Crystals of space group C2/m: selection by longitudinal speed of sound

Calculations with PET-OMat-S in UPET 0.3.1 are made for one candidate after another, to find which of 17 crystals of space group C2/m has a longitudinal speed of sound of 5.611 km/s within 0.200 km/s. For each candidate, previous calculations provide the mean nearest-neighbour distance, as shown below.

```
candidate  mean nearest-neighbour distance (Å)
ZrHf2C2N                                2.3050
FeRu5Sn6                                2.6780
Hf2WMoN4                                2.2233
Sc4AlN5                                 2.1877
Zr2HfVN4                                2.2110
CrMo3N2                                 2.0383
CoCu2                                   2.4789
Ga2Ni3Sn2                               2.4726
Ta4WMo3N8                               2.2052
Li2VMn3O8                               1.9297
MnFeB8                                  1.7739
Sc3Ga2N5                                2.1354
Sc2AlInN4                               2.1731
FeCo4                                   2.4663
Hf4CdPt                                 2.9421
Hf2TiMoC4                               2.2203
TaNb3P4                                 2.4964
```

Earlier results for crystals of space group C2/m show that those with a larger mean nearest-neighbour distance mostly have a lower longitudinal speed of sound. This guides the choice of candidates.

For the first candidate, Hf2TiMoC4, the longitudinal speed of sound is found to be 7.056 km/s. This is too high, so a crystal with a larger mean nearest-neighbour distance is taken next: FeCo4, whose mean nearest-neighbour distance is 2.4663 Å. It gives 5.628 km/s. The crystal therefore meets the requirement, and the search stops after two runs.